For Li6VCl8 (Fm-3m), which share of Cl replaced by Br brings the formation energy to -1.9311 eV/atom, within 0.0100 eV/atom? We calculate it with r2SCAN, using VASP. The available runs are at 0, 25, 50, 87.5 and 100 % only.

We start at 100 % and get -1.7635 eV/atom. The first run used an end of the available range and gave a value above the target. Only settings on one side remain, so 50 % is run next. It gives -1.8729 eV/atom. Fit a straight line to the last two results and the target lands at roughly 23 %. At 25 %, the nearest setting, we get -1.9332 eV/atom. That is inside the tolerance. No further runs are needed.